The task is to find out at which biaxial strain in the (110) plane the in-plane stress of KNaNiF4 (I4mm) equals 1.654 GPa, within 0.200 GPa, using calculations with r2SCAN in VASP. For this question, the runs are limited to -2, -1, +1 and +2 %. Other settings cannot be computed here.

The calculation at -2 % comes first and gives -2.142 GPa. The value so far is too low. Since more stretching needs more tensile stress, the next run uses -1 %, and it gives -0.968 GPa. A linear estimate based on the last two runs points to about +1.2 %. At +1 %, the nearest available setting, the result is 0.906 GPa. Following a straight line through the last two runs, the target should be at about +1.8 %. So we try +2 %, the nearest available setting, and get 1.758 GPa. Good, that lies within the tolerance of the target value. The search ends here.